We want to find the share of Nb replaced by W at which TaNbC2 (P-6m2) has a lattice parameter a of 3.0119 Å, allowing 0.0030 Å either way. Each run is a calculation with LDA in VASP. Runs are available at 0, 33.3, 66.7 and 100 % and at no other settings.

To begin, we try 66.7 %. The result is 2.9650 Å.

The value is below the target, but a single run does not show the direction. A second run at 0 % gives 3.0118 Å. This is close enough: 0 % gives 3.0118 Å, so the target of 3.0119 Å is met after two runs.